# Which of the films with (11-20) faces has the work function we are after?

Which of 8 films with (11-20) faces has a work function of 4.043 eV, within 0.030 eV? We calculate the work function with PBE in VASP, one candidate at a time.

Earlier calculations give the mean nearest-neighbour distance of each candidate, listed in the table below.

| candidate | crystal structure | film | mean nearest-neighbour distance (Å) |
|---|---|---|---|
| CoPtO2(11-20) | R-3m | 5.7 Å | 1.897 |
| CuSi2P3(11-20) | P3m1 | 5.6 Å | 2.234 |
| InAg3(11-20) | P-6m2 | 7.7 Å | 2.860 |
| MoSiC2(11-20) | P6_3mc | 7.8 Å | 1.894 |
| Ni2Cu(11-20) | CdI2 type | 6.3 Å | 2.417 |
| ZrTe(11-20) | NiAs type | 3.7 Å | 2.942 |
| YGa2(11-20) | P6/mmm | 6.3 Å | 2.735 |
| Al3NiPt(11-20) | P3m1 | 8.3 Å | 2.469 |

To choose the next candidate, we use a trend seen in earlier results for films with (11-20) faces: those with a larger mean nearest-neighbour distance mostly have a smaller work function. We start with CuSi2P3(11-20). Its work function is 5.126 eV. We need a lower result, which points to a larger mean nearest-neighbour distance. ZrTe(11-20), with 2.942 Å, gives 3.833 eV. Drawing a straight line through the last two points, we expect the target at a mean nearest-neighbour distance of about 2.827 Å. We pick InAg3(11-20), whose mean nearest-neighbour distance of 2.860 Å is nearest, and get 4.050 eV. That is close enough to the target of 4.043 eV, so the search ends with this crystal after three runs.